The question is which of 11 crystals of space group R-3m has a transverse speed of sound of 5.2 km/s, within 0.2 km/s. The transverse speed of sound is calculated with PET-OMAD-S in UPET 0.3.1, one candidate after the other. Candidates and their known mean atomic mass:

| candidate | mean atomic mass (u) |
|---|---|
| Ta2MoB6 | 58.08 |
| Al2AsP | 39.96 |
| ZrTiN2 | 41.78 |
| Sc2ZrB6 | 27.33 |
| K4ZnP2 | 40.53 |
| InAlN2 | 42.45 |
| Ti3V2N5 | 31.55 |
| ScCuTe2 | 90.93 |
| MgAg | 66.09 |
| Sr2HN | 47.56 |
| Sc4AlN5 | 27.68 |

The search relies on a rule for crystals of space group R-3m. From earlier results, those with a higher mean atomic mass mostly show a lower transverse speed of sound.

The first candidate is Sc2ZrB6. Its transverse speed of sound comes out as 6.5 km/s. Too high. We pick a candidate with a higher mean atomic mass, InAlN2 (42.45 u). The result is 4.4 km/s. A straight line through the last two results puts the target at a mean atomic mass of about 36.69 u. Among those left, Al2AsP comes nearest (39.96 u). It gives 3.3 km/s. The result for Al2AsP does not follow the rule of thumb. So mean atomic mass does not explain everything. The search continues. Since the result is too low, we move to Sc4AlN5, whose mean atomic mass of 27.68 u is lower. Its result is 6.0 km/s. By a straight line through the last two points, the target lies at a mean atomic mass near 31.32 u. We pick Ti3V2N5, with 31.55 u. It gives 5.1 km/s. This crystal meets the target of 5.2 km/s. The search ends here.